The task was to find, by calculation with PBEsol in Quantum ESPRESSO, the strain along [100] under uniaxial stress at which AlGaIn4P6 (Cm) has a density of 4.41 g/cm³ within 0.01 g/cm³. Keep in mind that we can run it at -3, -1.5, 0, +1.5 and +3 %, and at no other setting.

At 0 %, the first calculation gave 4.36 g/cm³. The value so far is too low. Since stretching a crystal usually lowers its density, the next setting belongs on the side that corrects this, so I tried -3 %, which gives 4.41 g/cm³. That meets the target within the tolerance, so there was no need to go further. In all, the search used two runs.